Search over the biaxial strain in the (110) plane for TaCrO4 (I4_1md), target density 7.17 g/cm³, tolerance 0.01 g/cm³. Method CHGNet 0.3.0, program the chgnet package. Available settings for the runs: 0, +0.8, +1.6 and +2.4 %. No other values can be run.

Initial setting 0 %. Result: 7.26 g/cm³. So far the value is too high. The next run uses +0.8 %, chosen because stretching a crystal usually lowers its density. It gives 7.23 g/cm³. A straight line through the last two runs reaches the target at about +2.40 %. Nearest available setting +2.4 %: 7.17 g/cm³. That meets the target 7.17 g/cm³ within tolerance. Search stopped after three runs.